### Tuning the lattice parameter c of Zr (P6/mmm) by share of Zr replaced by Hf

To see at which share of Zr replaced by Hf Zr (P6/mmm) attains a lattice parameter c of 3.0993 Å, within 0.0020 Å, we run a sequence of calculations with PBEsol in VASP. We should keep in mind that runs can only be made at the following settings: 0, 16.7, 50, 83.3 and 100 %.

We begin at 100 % and obtain 3.0627 Å.

The first run used a setting at one end of the available range, and its value came out too low. Only settings on one side remain, so the next run uses 50 %. It gives 3.0836 Å.

A linear estimate from the last two runs puts the target at roughly 12 %. The nearest setting is 16.7 %, which gives 3.1000 Å.

That meets the tolerance, and we can stop after three runs.